LDA calculations in VASP 6.6.1 locate the biaxial strain in the (001) plane that gives ZrTiO4 (I-4m2) a birefringence of -0.158, within 0.001. The available runs cover -1, 0, +1 and +2 % and no settings in between.

We start at 0 % and obtain -0.156. The value exceeds the target. A single run gives no direction, so we try +1 % next and get -0.152.

The last step goes the wrong way, so the next run moves to the other side, −1 %. It gives -0.159. That meets the target of -0.158 within the tolerance, and the search stops.